We look among 13 crystals that contain zinc for one with a net spin moment per atom outside the frozen 4f shells of 0.19 μB, to within 0.04 μB. Each candidate is calculated separately with PBE+U in VASP 6.6.1.

For each candidate we already have the volume per atom from previous calculations, as listed here:

| candidate | structure | volume per atom (Å³) |
|---|---|---|
| EuDy3Zn5Si6 | Cmc2_1 | 19.8 |
| Eu2TmZn4Ge4 | Immm | 20.5 |
| Nd2EuZn11 | Immm | 19.3 |
| Gd2ErZn9 | R-3m | 18.5 |
| SmEuZn2Co5 | R-3m | 15.7 |
| Pr4EuZnTl2 | I4/mcm | 31.3 |
| PrEu2Zn2Al10 | Imm2 | 20.8 |
| EuEr4Zn15 | R-3m | 19.4 |
| Tb2MnZn2O7 | P-42_1m | 13.1 |
| GdEr4Zn5 | P4/mmm | 22.4 |
| Sm4EuZn3Be2 | P4/mmm | 23.6 |
| Pr2GdZn9Ni6 | P6/mmm | 16.2 |
| EuTb2Zn11 | Immm | 18.6 |

In earlier results for crystals that contain zinc, candidates with a larger volume per atom mostly showed a larger net spin moment per atom outside the frozen 4f shells. That trend guides the selection here.

1. Starting with GdEr4Zn5, we obtain 0.81 μB.
2. That is above the target, so the next candidate should have a smaller volume per atom: SmEuZn2Co5, whose volume per atom is 15.7 Å³. It gives 0.18 μB.

That meets the requirement, and this crystal is the one the search was after. The search took two runs.